**Finding the pressure that gives MgCo6Si3Ge3 (P-6m2) the wanted lattice parameter a**

Using PBE in GPAW, we look for the pressure at which MgCo6Si3Ge3 (P-6m2) reaches a lattice parameter a of 4.9997 Å, allowing 0.0030 Å either way. Only a fixed set of settings is available for runs, namely 0, 1.5, 3 and 6 GPa.

Starting at 3 GPa, we get 4.9696 Å. The value so far is too low. Since pressure usually shortens the lattice parameters, the next setting to try is 1.5 GPa, and it gives 4.9848 Å. A linear estimate from the last two runs gives about 0.0 GPa. The nearest setting we can use is 0 GPa, and it gives 5.0007 Å. With that, the result is inside the tolerance and no further runs are needed.